Here we search for one setting. What biaxial strain in the (0001) plane brings the strain normal to the plane of Na2WSnO6 (R-3) to 0.646 %? We accept any result within 0.100 %. The runs use VASP 6.6.1 with PBEsol. The answer must come from the settings we can actually run. Those are -1.5, -0.75, +0.75 and +1.5 %, and only those.

Our starting point is −1.5 %. There the value is 1.252 %.

We are too high at the moment. Recall that a crystal that is stretched in a plane usually gets thinner across it. This points us to −0.75 %, which gives 0.598 %.

This is close enough to the target of 0.646 %. We stop here.

If we interpolate between runs, the exact value of 0.646 % falls at about −0.805 %.